The biaxial strain in the (001) plane at which BaCo2CN (Fmmm) reaches the target strain normal to the plane

The aim is to find the biaxial strain in the (001) plane at which BaCo2CN (Fmmm) has a strain normal to the plane of -2.340 %, to within 0.200 %. Each run uses MACE-MPA-0 in MACE 0.3.16. Results can be obtained at -3, -1.5, +1.5 and +3 %, but not at intermediate settings.

The first run, at -3 %, gives 2.437 %. So far the result is too high. It is known that a crystal that is stretched in a plane usually gets thinner across it. The search therefore moves to -1.5 %, which gives 1.194 %.

By a linear estimate from the two most recent runs, the target lies at about +2.8 %. At +3 %, the nearest available setting, the result is -2.228 %. The target was -2.340 %. This result is within the tolerance, so no further run is needed.